Using MACE with MACE-MPA-0, candidates from 8 crystals that contain vanadium are calculated one by one until one has a bulk modulus of 192.8 GPa within 8.0 GPa.

Listed below is the formation energy for each candidate, taken from earlier calculations.

| candidate | structure | formation energy (eV/atom) |
|---|---|---|
| HfVMn2 | Heusler | -0.195 |
| TaNb4VC2N4 | Cm | -0.738 |
| VMnB4 | Pmmm | -0.527 |
| TiNb4VN6 | P3m1 | -1.086 |
| TaVMoC3 | P3m1 | -0.314 |
| VCoAs2 | Pmn2_1 | -0.342 |
| TiNbVN3 | C2/m | -1.230 |
| VAg3 | Cu3Au type | 0.369 |

Earlier results for crystals that contain vanadium show that those with a higher formation energy mostly have a lower bulk modulus. This guides the choice. The first candidate is TaVMoC3, and its bulk modulus comes out as 336.7 GPa. Above target, so the search moves to a higher formation energy: VAg3 at 0.369 eV/atom gives 73.3 GPa. Below target, so the search moves to a lower formation energy: HfVMn2 at -0.195 eV/atom gives 183.1 GPa. Outcome: no crystal found. The results and the guiding rule point to a formation energy between -0.314 eV/atom and -0.195 eV/atom for the wanted crystal, with 192.8 GPa as the aim, yet no untried candidate lies in that interval. Runs made: three runs. Closest result: 183.1 GPa, for HfVMn2.